The question was which of 12 crystals with the rock-salt structure comes to a minimum direct gap of 3.9 eV, within 0.2 eV. I calculated the minimum direct gap one candidate at a time with PBE0@PBE in GPAW 26.7.0. I should add that the structures used here had already been relaxed with PBE. Below is a table of the candidates with their mean atomic mass, known in advance.

| candidate | mean atomic mass (u) |
|---|---|
| CaO | 28 |
| AgBr | 94 |
| PbSe | 143 |
| NaF | 21 |
| RbBr | 83 |
| TlCl | 120 |
| AlN | 20 |
| NaCl | 29 |
| AgI | 117 |
| MgTe | 76 |
| CaS | 36 |
| MgO | 20 |

Earlier results for crystals with the rock-salt structure show that those with a higher mean atomic mass mostly have a smaller minimum direct gap, and I used this to guide the choice. The first candidate was MgO, with a minimum direct gap of 6.9 eV. Being too high, the result pointed to a crystal with a higher mean atomic mass. That was RbBr, at 83 u, with a result of 6.1 eV. Since the result was above the target, I moved to TlCl, with a higher mean atomic mass of 120 u, and got 4.0 eV. That makes this crystal the one being looked for, and the search stops here.